Here the band gap of Cd2Bi2S4IBr (Cm) should come out at 1.557 eV, within 0.006 eV. The unknown is the biaxial strain in the (001) plane. We search for it with PBEsol+D3(BJ) runs in GPAW. Before these calculations, each crystal structure had been relaxed with r2SCAN. Only a fixed set of settings is allowed: 0, +1.2, +2.4 and +3.6 %.

We start at +3.6 %. The result is 1.482 eV.

The first setting was the outermost one available. Its value was too low. So the remaining choices all lie on one side. We try +2.4 % next and obtain 1.512 eV.

Right direction, too small a step. The next run is at +1.2 %, further on, and gives 1.554 eV.

This meets the target of 1.557 eV. We stop here.